Among 11 crystals of space group Cmcm, a crystal with a formation energy of -2.390 eV/atom, within 0.100 eV/atom, is sought. Each candidate is calculated in turn with PBEsol using VASP. Previously calculated values of mean nearest-neighbour distance are as follows.

| candidate | mean nearest-neighbour distance (Å) |
|---|---|
| AlRe3 | 2.609 |
| BaFe2S3 | 2.312 |
| NaAlF4 | 1.888 |
| MoB | 2.073 |
| Ca4BiAsO | 2.635 |
| TlPbI3 | 3.234 |
| LaMnSi2 | 2.538 |
| Ga2O3 | 1.961 |
| Li4SiO4 | 1.776 |
| MgWO4 | 1.828 |
| Al2Cu | 2.671 |

In earlier results for crystals of space group Cmcm, the formation energy is mostly higher when the mean nearest-neighbour distance is larger. This relation is used to select the next candidate. First, BaFe2S3 is calculated. Its formation energy is -1.077 eV/atom. Since the value exceeds the target, a crystal with a smaller mean nearest-neighbour distance is chosen next. This is Li4SiO4, at 1.776 Å, which gives -2.440 eV/atom. This crystal therefore meets the criterion, and the search stops after two runs.